The aim of this experiment is to find the shear strain between [1-100] and [0001] at which NbN (WC type) has a mean nearest-neighbour distance of 2.196 Å, with a tolerance of 0.002 Å. The runs use HSE06 in VASP 6.6.1. The possible settings for a run are limited to 0, +0.75, +1.5 and +2.25 %, so the answer has to be found among these values.

Run 1 is made at +1.5 %. It gives 2.199 Å. Since the result is too high and the direction of change is not yet known, a second setting, +2.25 %, is tested. It gives 2.191 Å. The target of 2.196 Å is bracketed by the neighbouring settings +1.5 % and +2.25 %, but it is reached by neither of them within the tolerance. The smaller deviation belongs to +1.5 %, with 2.199 Å. Drawing a straight line between the two results, the target would lie at about +1.78 %.